We look for the biaxial strain in the (11-20) plane at which the minimum optical phonon frequency of ScInN2 (R-3m) reaches 94.42 cm⁻¹, within 2.00 cm⁻¹, and answer this with PET-OMat-S calculations in UPET 0.3.1. At present the workflow accepts just the settings 0, +1, +2 and +3 %.

The first run, at 0 %, gives 131.93 cm⁻¹. At the outermost setting the first run gives a value that is too high. The remaining candidates all lie on one side, and the next run, with +1 %, gives 120.54 cm⁻¹. A linear estimate from the last two runs puts the target near +3.3 %. We run the nearest available setting, +3 %, and get 95.32 cm⁻¹. We meet the target of 94.42 cm⁻¹ at +3 %, with 95.32 cm⁻¹. This takes three runs altogether.